Search over biaxial strain in the (0001) plane for the band gap of Y2O3 (P-3m1)

For Y2O3 (P-3m1), the biaxial strain in the (0001) plane giving a band gap of 4.18 eV, within 0.01 eV, was sought. The runs used revPBE in VASP 6.6.1. Runs were available for -0.5, 0, +0.5 and +1 %, and only for these.

The search began at +1 %, which gave 4.12 eV. With the first run at the end of the range and its value too low, only one direction was left to search. The run at +0.5 % followed and returned 4.16 eV. Moving in the same direction, the next run was at 0 %, which gave 4.19 eV. The search ended here, since the result was within the tolerance.